Which of 10 point defects in crystals that contain germanium has a change in volume per atom of −0.637 %, within 0.090 %? We calculate the change in volume per atom with GFN1-xTB in tblite 0.8.0, one candidate at a time.

For each candidate, the distance to the site's neighbours is already known from earlier calculations. The values are collected in the following table.

| candidate | crystal structure | defect | mean distance to neighbours (Å) |
|---|---|---|---|
| Si4Ge3C | P-43m | Pb-doped, cell of 32 atoms | 2.6674 |
| Si7Ge6Sn | R3m | B-doped, cell of 42 atoms | 2.2320 |
| Ge3Sn | Fmm2 | Ga-doped, cell of 32 atoms | 2.5566 |
| Si4GeSn3 | P3m1 | 8.33% In | 2.6291 |
| Si7Ge | R-3m | 25% As, +0.8% biaxial strain in the (0001) plane | 2.6496 |
| Si2GeSn | P3m1 | C-doped, cell of 32 atoms | 2.1526 |
| Ge | P6_3/mmc | In-doped, −2% biaxial strain in the (0001) plane, cell of 36 atoms | 2.6821 |
| Si3Ge5 | Cm | P-doped, cell of 32 atoms | 2.4823 |
| Si2Ge5Sn3 | R3m | 20% As | 2.5236 |
| Ge11Sn5 | Pmm2 | 9.09% As | 2.5747 |

For point defects in crystals that contain germanium, earlier results point to a simple trend: the distance to the site's neighbours and the change in volume per atom tend to rise together, so a larger distance to the site's neighbours mostly means a larger change in volume per atom. That trend guides our choice.

1. First up is Pb-doped Si4Ge3C. Its change in volume per atom is 1.917 %.
2. That is too high, so next we take a crystal with a smaller distance to the site's neighbours: Si2Ge5Sn3 with 20% As, whose distance to the site's neighbours is 2.5236 Å. It gives −0.102 %.
3. A straight line through the last two results puts the target at a distance to the site's neighbours of about 2.4855 Å. Of the candidates left, P-doped Si3Ge5 comes nearest (2.4823 Å), and it gives −0.790 %.

Here the search stops. If we follow the rule that guided it and take the results so far into account, the wanted crystal should have a distance to the site's neighbours no lower than 2.4823 Å and no higher than 2.5236 Å. No untried candidate lies in that interval. Our closest result was for P-doped Si3Ge5, which gave −0.790 %.